Which of 16 crystals of space group P6_3mc has an elastic constant C13 of 146.38 GPa within 5.00 GPa? To answer this, candidates were calculated one after another using SevenNet-0 as implemented in SevenNet 0.13.0.

Each candidate's volume per atom is already known from earlier calculations, and the values are tabulated as follows.

| candidate | volume per atom (Å³) |
|---|---|
| CaIn2SbP | 29.267 |
| TaSiC2 | 12.234 |
| MnFe4W | 11.849 |
| WSiC2 | 11.581 |
| CaInAsO | 22.178 |
| Sc2SeSO | 18.184 |
| NbMnFe4 | 12.430 |
| LiRuN | 12.747 |
| ScNbInC | 17.011 |
| ErNbInC | 18.341 |
| CaHgSO | 20.530 |
| LaNbInC | 19.728 |
| CaGaAsO | 19.724 |
| CaAlAsO | 19.151 |
| AlIn2N3 | 14.190 |
| MgAuSn | 22.874 |

Earlier results for crystals of space group P6_3mc show that those with a larger volume per atom mostly have a lower elastic constant C13, and this trend was used to guide the choice of candidates. Starting with NbMnFe4, the calculated elastic constant C13 is 103.87 GPa. This is too low, so a crystal with a smaller volume per atom was chosen next: WSiC2, with a volume per atom of 11.581 Å³. It gives 186.64 GPa. As the result exceeds the target, we turned to TaSiC2, whose volume per atom is larger (12.234 Å³). The calculated value is 143.79 GPa. This crystal meets the requirement, and no further candidates were examined.